## Determination of the pressure at which LiF (rock salt) attains a given volume per atom

For LiF (rock salt), the volume per atom depends on the pressure. The aim is to find the setting that gives 7.41 Å³ within a tolerance of 0.03 Å³, and PBE+D3(BJ) calculations in Quantum ESPRESSO are used for this. Only a limited set of settings is available for the calculations, namely 0, 1.5, 3, 4.5 and 6 GPa.

A first run is made at 0 GPa, and a value of 7.96 Å³ is obtained. The next setting is fixed by the observation that pressure lowers the volume per atom. As the present value is too high, the run is made at 3 GPa. It gives 7.67 Å³. Drawing a straight line through the two most recent results places the target at about 5.7 GPa. The calculation is carried out at 6 GPa, the setting closest to this, giving 7.42 Å³. The result agrees with the target within the tolerance, so the search is stopped after three runs.